The aim is an ionisation energy of 6.42 eV for Si2CN4 (Aea2), within 0.01 eV. The thickness of a film with (100) faces required is searched for with PBE in GPAW. No settings other than 5.5, 8.3, 11.1 and 13.8 Å were considered in the runs.

A first run at 11.1 Å gives 6.57 eV. The value is too high. Since one run does not show which way to go, a second run is made at 13.8 Å, giving 6.59 eV. The last step went the wrong way, so 8.3 Å, on the other side, is tried next. It gives 6.51 eV. The direction was correct, though the target was not yet reached. At 5.5 Å, further along, 6.42 eV is obtained. The target is thus met within the tolerance after four runs.